Reaching a target transverse strain in SnO2 (I4/m) by adjusting the strain along [001] under uniaxial stress

Using PET-OMat-S in UPET 0.3.1, we look for the strain along [001] under uniaxial stress that brings the transverse strain of SnO2 (I4/m) to -0.28 %, with a tolerance of 0.05 %. The available settings are limited to -1.6, -0.8, +0.8 and +1.6 %.

Starting at -0.8 %, the result is 0.25 %. Our current value is too high, and a crystal that is stretched in one direction usually shrinks across it. The search therefore moves to +1.6 %, which gives -0.50 %. From a straight line through the previous two runs, the estimate is about +0.90 %. The next run is at +0.8 %, as near to it as we can get, giving -0.25 %. The result falls within the tolerance, so the search is finished after three runs.